## Selecting from crystals that contain sulfur by their bulk moduli

The aim of this search is to find which of 8 crystals that contain sulfur has a bulk modulus of 75.09 GPa, within 1.00 GPa. The bulk modulus is calculated with PET-OMat-S+D3(BJ) in UPET 0.3.1 for one candidate at a time. For each candidate, the formation energy is already known from earlier calculations. These values are listed below.

\begin{tabular}{lrr}
\hline
candidate & structure & formation energy (eV/atom) \\
\hline
ZrHf2Se2S4 & Cm & -1.574 \\
ZnCd5SeS5 & Cm & -0.680 \\
LiGa2AgS4 & I-42m & -0.840 \\
Sb4Te5S & Pm & -0.150 \\
HfSn2S6 & R-3 & -0.872 \\
CaMg2S3 & P-3m1 & -1.826 \\
V2Sn2SeS7 & P3m1 & -0.639 \\
BiSbTe2S & C2/m & -0.271 \\
\hline
\end{tabular}

Earlier results suggest a useful rule for crystals that contain sulfur: where the formation energy is higher, the bulk modulus is mostly lower. The search followed this rule in choosing candidates. The first candidate is ZnCd5SeS5, and its bulk modulus comes out as 58.70 GPa. As this is below the target, the next candidate is ZrHf2Se2S4, whose formation energy of −1.574 eV/atom is lower. Its calculation yields 38.35 GPa. The calculation for ZrHf2Se2S4 departs from the expected trend and moves away from the target. This indicates that other factors besides the formation energy play a part. The search continues with the remaining candidates. Since the result lies below the target, the next candidate should have a lower formation energy. This is CaMg2S3, with −1.826 eV/atom, and its calculation gives 75.29 GPa. This crystal therefore meets the target of 75.09 GPa, and no further candidates need to be examined.